# CdSe (zinc blende): thickness of a film with (110) faces required for a target electron affinity

The aim is the thickness of a film with (110) faces that brings the electron affinity of CdSe (zinc blende) to 3.89 eV, within 0.03 eV. Calculations with PBE in GPAW 26.7.0 answer this. Computations were restricted to 4.4, 6.6, 8.8 and 11 Å.

We start at 11 Å, which gives 4.47 eV. The first run used an extreme setting and gave a value above the target, so only settings on one side remain. The next is 8.8 Å, which gives 4.37 eV. Continuing in the same direction to 4.4 Å gives 3.88 eV, as the last step was not large enough. This lies within tolerance, so the search stops after three runs.